For HfMoO5 (Pm), we look for the biaxial strain in the (001) plane that brings the volume per atom to 13.660 Å³, allowing a tolerance of 0.060 Å³. Each run is a calculation with PBE in the unnamed plane-wave code. The calculations are limited to a fixed set of settings, namely -3, -1.5, 0, +1.5 and +3 %, and no values in between are available.

A first run at 0 % yields 13.973 Å³. The value so far is too high. Since stretching a crystal usually gives it more volume, the next setting should lie on the side this indicates, and so we take -3 %, which gives 13.421 Å³. If we draw a straight line through the last two points, it meets the target near -1.7 %. We take -1.5 %, the closest setting we have, and obtain 13.677 Å³. That settles it. At -1.5 %, the result of 13.677 Å³ lies within the tolerance, after three runs.